For BN (R3m), the volume per atom depends on the biaxial strain in the (0001) plane. The aim is to find the setting that gives 9.223 Å³ within a tolerance of 0.030 Å³, and rev-vdW-DF2 calculations in Quantum ESPRESSO are used for this. Only a limited set of settings is available for the calculations, namely -1, 0, +1 and +2 %.

A first run is made at 0 %, and a value of 8.866 Å³ is obtained.

The next setting is fixed by the observation that stretching a crystal usually gives it more volume. As the present value is too low, the run is made at +1 %. It gives 9.045 Å³.

From a linear estimate based on the last two results, the target should be reached near +2.0 %. The run is therefore made at +2 %, the closest setting available, and 9.223 Å³ is obtained.

The target of 9.223 Å³ is thus met within the tolerance, and the search is complete after three runs.